# Setting the pressure to obtain a given lattice parameter c for Rb3Na2Br5 (I4/mmm)

The aim is to find the pressure that brings the lattice parameter c of Rb3Na2Br5 (I4/mmm) to 30.103 Å within 0.200 Å. We calculate this with PBE in VASP. We compute this quantity only at 0, 2, 4, 6 and 8 GPa.

We start at 0 GPa and obtain 33.118 Å. So far the value is too high. The known trend that pressure usually shortens the lattice parameters points toward 4 GPa, and the run there produces 31.098 Å. From a linear estimate, the target lies at about 6.0 GPa. The nearest setting we can use is 6 GPa, and it yields 30.520 Å. The straight line through the two most recent points crosses the target at roughly 7.4 GPa. Running at 8 GPa, as close as the settings allow, gives 30.076 Å. This result lies within the tolerance, and the search ends.